### Adjusting the strain along [100] under uniaxial stress to obtain a chosen band gap for YTaSi2O8 (I-4m2)

At which strain along [100] under uniaxial stress does the band gap of YTaSi2O8 (I-4m2) come to 3.302 eV, within 0.005 eV? This question is answered here with PBEsol calculations in GPAW. All calculations were done on structures that had previously been relaxed with PBE. Only the settings -2, -1, 0, +1 and +2 % were available for the runs.

Starting at 0 %, the calculation returns 3.274 eV. This value is lower than the target, and to find out which way to go a second run was made at +1 %, which gives 3.248 eV. From a linear estimate based on the last two runs, the target should be reached at about −1.1 %. Running at the nearest available setting, −1 %, gives 3.300 eV. That is within the tolerance, so this run concluded the search.